This section describes a search for the strain along [0001] under uniaxial stress that brings the uniaxial stress of CdS (wurtzite) to 0.6 GPa, within a tolerance of 0.1 GPa. All runs used r2SCAN in the unnamed code. The setting can take only the values -2, -1, +1 and +2 %, and no other values were available for the calculations.

The search begins at -1 %, with a result of -0.6 GPa. At this point the value is too low. It is known that more stretching needs more tensile stress. Following this, we chose +1 %, which gives 0.7 GPa.

That result lies within the tolerance, so the search stops after two runs. By interpolation between the runs, the exact value of 0.6 GPa corresponds to about +0.85 %.